Using PBEsol in Quantum ESPRESSO 7.5, I searched for the biaxial strain in the (11-20) plane that gives CdSe (wurtzite) a mean nearest-neighbour distance of 2.623 Å, within 0.001 Å. The available settings are -1.5, -1, -0.5 and 0 %, and I have no runs between them.

At -1.5 %, the first result is 2.619 Å. So far the result is too low, and stretching a crystal usually moves its atoms apart. I therefore tried -1 % next and got 2.623 Å. It meets the target of 2.623 Å within the tolerance, so I made no further runs.